Among 13 crystals that contain arsenic, one with a mean nearest-neighbour distance of 2.55 Å, within 0.03 Å, is sought. Calculations use CHGNet 0.3.0 in the chgnet package, for one candidate at a time. For all candidates, the mean atomic mass is known in advance. It is given below.

| candidate | structure | mean atomic mass (u) |
|---|---|---|
| VMnAsP | P3m1 | 53 |
| CaCd2As2 | P-3m1 | 83 |
| CaAgAs | P6_3/mmc | 74 |
| MoAs | Pnma | 85 |
| Al6Sb3As2P | Cm | 59 |
| In2SbAs | R3m | 107 |
| Al4Sb2AsP | Pm | 57 |
| VAsO4 | Cmcm | 32 |
| Li2Zn2AsP | R3m | 42 |
| BaIn2As2 | P6_3/mmc | 103 |
| Al5As3P2 | R3m | 42 |
| GaIn4As5 | Imm2 | 90 |
| B2SbAs | Pm | 55 |

Earlier work on crystals that contain arsenic shows a trend. A higher mean atomic mass mostly comes with a larger mean nearest-neighbour distance. The next candidate is chosen with this in mind.

The first candidate is B2SbAs. Its mean nearest-neighbour distance comes out at 2.12 Å. The value falls short of the target. A higher mean atomic mass is called for. GaIn4As5 has 90 u and gives 2.61 Å. From the last two results, a linear estimate gives a mean atomic mass of about 86 u. Among the remaining crystals, MoAs is nearest, at 85 u. The calculation gives 2.55 Å. This crystal meets the target of 2.55 Å. No more candidates need testing.